This section searches for the biaxial strain in the (001) plane that brings the volume per atom of TiN (rock salt) to 9.772 Å³, to within 0.030 Å³, using MEAM calculations in LAMMPS 22 Jul 2025. Only the settings 0, +1.2, +2.4 and +3.6 % are available for runs.

Starting at +2.4 %, the calculation gives 9.971 Å³. Here the value is too high, and stretching a crystal usually gives it more volume. This points to +1.2 % as the next setting, which yields 9.788 Å³. This meets the target of 9.772 Å³ within the tolerance, and no further runs are needed.